### Selection of a crystal from crystals with the rock-salt structure for a set lattice parameter a

A search was made among 11 crystals with the rock-salt structure for a lattice parameter a of 4.180 Å, within 0.090 Å, with each candidate calculated in turn using r2SCAN in the unnamed plane-wave code.

The table below gives the known mean atomic mass of each candidate.

| candidate | mean atomic mass (u) |
|---|---|
| YS | 60.48 |
| SrS | 59.84 |
| CuO | 39.77 |
| YBi | 148.94 |
| RbCl | 60.46 |
| NaBr | 51.45 |
| TiN | 30.94 |
| NdTe | 135.92 |
| CaTe | 83.84 |
| NbN | 53.46 |
| YbSe | 126.01 |

The choice of candidates was guided by earlier results for crystals with the rock-salt structure, in which the lattice parameter a was mostly larger where the mean atomic mass was higher. For YbSe, the first candidate, the calculated lattice parameter a was 5.824 Å. Being too high, the result led to the choice of NbN, a crystal with a lower mean atomic mass of 53.46 u, which yielded 4.411 Å. By a linear estimate from the two latest results, the target corresponds to a mean atomic mass of about 41.60 u. The closest remaining candidate, CuO at 39.77 u, yielded 4.187 Å. This result identified the crystal that had been sought, after three runs.